Finding the biaxial strain in the (001) plane that gives PbS (rock salt) a chosen band gap

The aim is to find the biaxial strain in the (001) plane that brings the band gap of PbS (rock salt) to 1.240 eV within 0.010 eV. We calculate this with GLLB-SC in GPAW. All crystal structures are relaxed beforehand with r2SCAN. We compute this quantity only at 0, +1, +2 and +3 %.

The search begins at +2 %, which yields 1.323 eV. Being too high, this result needs a second run to indicate the direction. At 0 %, we obtain 1.153 eV. The straight line through the two most recent points crosses the target at roughly +1.0 %. Running at +1 %, as close as the settings allow, gives 1.245 eV. The result meets the tolerance, and no further runs are needed.